Calculations in VASP with PBE are used here. They should find the biaxial strain in the (001) plane at which Si5Ge (I-4m2) reaches a density of 2.905 g/cm³, within 0.004 g/cm³. Only a limited set of settings is available. It consists of -2.25, -1.5, -0.75 and 0 %.

First try: -0.75 %. This gives 2.847 g/cm³.

Our value is too low. Because stretching a crystal usually lowers its density, the search moves toward -1.5 %. That run gives 2.875 g/cm³.

The linear estimate from the last two runs is -2.30 %. Nearest to that is -2.25 %, which gives 2.904 g/cm³.

Close enough. The target of 2.905 g/cm³ is reached, and the search ends after three runs.